For AlIn7AsP7 (Pm), I look for the biaxial strain in the (001) plane at which the band gap comes to 1.03 eV, within 0.01 eV, using r2SCAN in GPAW. I can run the calculations at 0, +0.5, +1 and +1.5 % and at no other settings.

The first run, at 0 %, gives 1.05 eV. The first run was made at an extreme of the available settings, and the value obtained was too high. Only the settings on one side therefore remain, and +1 % is taken next. It gives 1.00 eV. From the last two runs, a linear estimate gives about +0.40 %. The nearest available setting is +0.5 %, and there I get 1.03 eV. It falls within the tolerance, which ends the search after three runs.